Dependence of the density of LiAu3 (I4/mmm) on biaxial strain in the (001) plane

Calculations with WC in SIESTA are used to find the biaxial strain in the (001) plane that gives LiAu3 (I4/mmm) a density of 15.120 g/cm³, with a tolerance of 0.010 g/cm³. Runs are available at 0, +0.75, +1.5 and +2.25 % and at no intermediate or further settings.

The first run, at +1.5 %, gives 15.182 g/cm³.
The result so far is too high. Since stretching a crystal usually lowers its density, the next run used +2.25 %, which gave 15.120 g/cm³.
The result is within the tolerance, which ends the search. In total, two runs were needed.